The question here is which strain along [001] under uniaxial stress gives WMo5 (P4/mmm) a volume per atom of 15.229 Å³, within 0.009 Å³. It is answered by a series of PBEsol calculations in VASP 6.6.1. Calculations are available only at the settings -2.4, -1.6, -0.8 and 0 %.

At -0.8 %, the first calculation yields 15.354 Å³.

It is established that stretching a crystal usually gives it more volume. Since the value so far is too high, the search moved to -2.4 %, where the calculation gave 15.234 Å³. Since this value is within the tolerance of the target value, no further runs are needed.